# Target density: candidates from crystals of space group P6_3/mmc

We are looking for a crystal with a density of 3.561 g/cm³, give or take 0.200 g/cm³, among 16 crystals of space group P6_3/mmc. Each candidate is calculated in turn with PBEsol, using GPAW 26.7.0. The mean atomic mass of every candidate is already known and is listed below.

| candidate | mean atomic mass (u) |
|---|---|
| Li2MgSb | 40 |
| Cr2GaC | 46 |
| Nb2SnC | 79 |
| Cs2Se | 115 |
| Ca2Ge | 51 |
| CoSi | 44 |
| LuGaO3 | 59 |
| MnCoSi | 47 |
| Co3W | 90 |
| MnCoSn | 78 |
| ZrNi2Sb | 83 |
| Li3Bi | 57 |
| LiB | 9 |
| Ti3In | 65 |
| Nb2GaC | 67 |
| Zr3Hf | 113 |

The choice is steered by earlier results for crystals of space group P6_3/mmc, in which mean atomic mass and density mostly rise together, a higher mean atomic mass going with a higher density.

The first candidate is LiB, and its density comes out as 1.363 g/cm³.

Below target, hence a candidate with a higher mean atomic mass: Li2MgSb, with 40 u, giving 3.065 g/cm³.

The value falls short, so we pick CoSi, with a higher mean atomic mass of 44 u. Result: 4.971 g/cm³.

Search ended with nothing in range. To reach 3.561 g/cm³, the crystal would need a mean atomic mass somewhere between 40 u and 44 u, judging by the results so far and the rule we have followed. No untried candidate falls there. Best result: 3.065 g/cm³, for Li2MgSb.